The aim here is to find the pressure at which BaSnO3 (cubic perovskite) has a Grüneisen parameter of 1.540, to within 0.020, using PBEsol in Quantum ESPRESSO. Runs are only possible at the following settings: 0, 5, 10 and 20 GPa.

We start at 0 GPa, which gives 1.826.

With the first run already at an end of the range and its value too high, there was just one direction left to go. Moving that way to 10 GPa gave 1.539.

Since this lies within the tolerance, no further runs are needed.